# Matching a prescribed band gap within a set of crystals that contain bismuth

Calculations with PBE+D3(BJ) in the unnamed plane-wave code are used, one candidate at a time, to find which of 11 crystals that contain bismuth has a band gap of 0.142 eV to within 0.020 eV. From earlier calculations, the formation energy is available for every candidate. These values appear in the table that follows.

```
candidate,structure,formation energy (eV/atom)
TaBiBr8,P2/m,-0.981
BiSb3Te5Se,R3m,-0.167
VBiSe4,P-6m2,-0.233
BiSbSe2S,R3m,-0.343
Bi4Te3S3,C2/m,-0.332
Y2Bi2SbCl,P3m1,-0.589
BiAsF10,P4/m,-1.857
BiSb3TeSe4S,Cm,-0.248
BiAsS2,P3m1,-0.235
AuBiS2,P3m1,-0.019
ZnBi2,I4/mmm,0.138
```

Earlier results for crystals that contain bismuth show that those with a higher formation energy mostly have a smaller band gap. This guides the choice among the candidates.

1. A first calculation for Bi4Te3S3 yields 0.181 eV.
2. To bring the value down, the next candidate is BiSb3TeSe4S, whose formation energy is higher at -0.248 eV/atom. The result is 0.291 eV.
3. Moving away from the target, the result for BiSb3TeSe4S runs against the rule of thumb, and formation energy evidently is not all that counts. The search goes on. With the value too high, BiSb3Te5Se follows, having a higher formation energy of -0.167 eV/atom. It gives 0.149 eV.

The tolerance is satisfied, which identifies this crystal as the one the search was looking for.